Objective: find the biaxial strain in its plane at which the mean nearest-neighbour distance of TiBr3 (single layer) reaches 2.5781 Å, within 0.0008 Å. Method: PET-OMat-S+D3(BJ) calculations in UPET. The accessible settings are limited to -1.5, -0.75, 0, +0.75 and +1.5 %.

Starting at 0 %, the calculation gives 2.5742 Å. Value so far: too low. Known behaviour: stretching a crystal usually moves its atoms apart. Next setting: +1.5 %, result 2.5814 Å. The last two runs, joined by a straight line, give an estimate of about +0.81 %. The next run is at +0.75 %, the nearest setting available, and gives 2.5779 Å. This is within tolerance of the target, and the search ends.